At what pressure does SiC (wurtzite) reach a mean nearest-neighbour distance of 1.869 Å, within 0.003 Å? I addressed this with a series of PBE+D3(BJ) calculations in SIESTA 5.4.2. Calculations can be carried out only at the following settings: 0, 5, 10, 15 and 20 GPa.

I started the search at 5 GPa, which gave 1.874 Å. It is known that pressure usually brings the atoms closer together. As my value so far was too high, I moved to 10 GPa, where the calculation gave 1.861 Å. No available setting reached the target. The neighbouring settings 5 GPa and 10 GPa gave results on either side of 1.869 Å, but neither fell within the tolerance. The closer of the two was 5 GPa, with 1.874 Å, and a linear interpolation between them places the target at about 6.9 GPa.